## Finding the share of Hf replaced by Li that sets the density of states near the Fermi level of HfN (rock salt)

Which share of Hf replaced by Li brings the density of states near the Fermi level of HfN (rock salt) to 0.24 states/eV per atom? We accept results within 0.02 states/eV per atom. Each run is done with GPAW at the WC level. The geometries come from an earlier relaxation with r2SCAN. Runs can be done at 0, 6.25, 12.5 and 25 % and nowhere else. Any answer has to come from one of these settings.

At 25 %, the first calculation gives 0.12 states/eV per atom.

The opening run used one end of the settings. Its value is below what we want. Only the settings on one side can help now. With 6.25 %, the result is 0.29 states/eV per atom.

The last two runs suggest, by a straight line, a setting of about 11.8 %. The closest we can use is 12.5 %. It gives 0.21 states/eV per atom.

6.25 % and 12.5 % are neighbours among the available settings. Their results bracket the target of 0.24 states/eV per atom. Neither result is close enough. The better of the two is 12.5 %, which gives 0.21 states/eV per atom. On a straight line between them, the target would sit at about 10.2 %.

Here is the full list of runs. The order is the order in which they were made.

| share replaced (%) | DOS within 0.4 eV of the Fermi level (states/eV per atom) |
|---|---|
| 25 | 0.12 |
| 6.25 | 0.29 |
| 12.5 | 0.21 |